## Finding the strain along [010] under uniaxial stress that gives Zr2V3W4Mo (Cmm2) the wanted density

At which strain along [010] under uniaxial stress does the density of Zr2V3W4Mo (Cmm2) reach 12.17 g/cm³, within 0.01 g/cm³? I ran PBEsol calculations in SIESTA 5.4.2 to find out. The runs are limited to the following settings: 0, +1, +2 and +3 %.

Starting point 0 %, result 12.26 g/cm³.

The value so far is too high. Since stretching a crystal usually lowers its density, the next run goes to +2 %, which gives 12.17 g/cm³.

That is within the tolerance, so the search stops here.